This example shows how to search for the biaxial strain in the (001) plane that brings the volume per atom of Ti2TaMoSi4 (Pmm2) to 14.87 Å³, within 0.02 Å³. Each run is a PBEsol calculation in SIESTA. You cannot pick any setting you like, though. A run can be carried out at -1.5, -0.75, 0, +0.75 and +1.5 % only.

The first run, at −1.5 %, gives 14.63 Å³. At the moment the value is too low. It helps to recall that stretching a crystal usually gives it more volume. Following this, we choose 0 %, and the result is 14.78 Å³. Using a linear estimate based on the last two runs, the target should lie at about +0.90 %. We try +0.75 %, the nearest available setting, which gives 14.87 Å³. The result is close enough to the target value of 14.87 Å³, so no further runs are needed.

Here, in order, is the full list of runs that we have just worked through.

```
strain (%)  volume per atom (Å³)
−1.5                       14.63
0                          14.78
0.75                       14.87
```